**A target density among crystals that contain tellurium**

Which of 11 crystals that contain tellurium has a density of 4.7 g/cm³, to within 0.1 g/cm³? We calculate the density with PBE+D3(BJ) in GPAW, one candidate at a time. We already have the mean atomic mass for all candidates. These values are listed here.

```
candidate	structure	mean atomic mass (u)
GaCuTeSe	P-6m2	85.0
Ta3Bi3Te4Se2	P3m1	153.2
WMoTe2S2	Pm	99.9
Na2Ga2TeSe3	P3m1	68.7
V2Pt2TeS7	P3m1	70.3
Hg2TeSe	R3m	151.9
BiSb3Te6	Pm	134.0
SnTeSe	P6_3mc	108.4
ZrSnTe	P4/nmm	112.5
NbSbTe2Se2	P-6m2	104.6
ZrHf4TeSe9	P3m1	109.6
```

In earlier results for crystals that contain tellurium, candidates with a higher mean atomic mass have mostly had a higher density, which points the search in a useful direction.

1. The first candidate is SnTeSe, with a density of 6.6 g/cm³.
2. To bring the value down, we pick Na2Ga2TeSe3, whose mean atomic mass of 68.7 u is lower. This yields 4.6 g/cm³.

This is the crystal we were looking for, and the search ends here.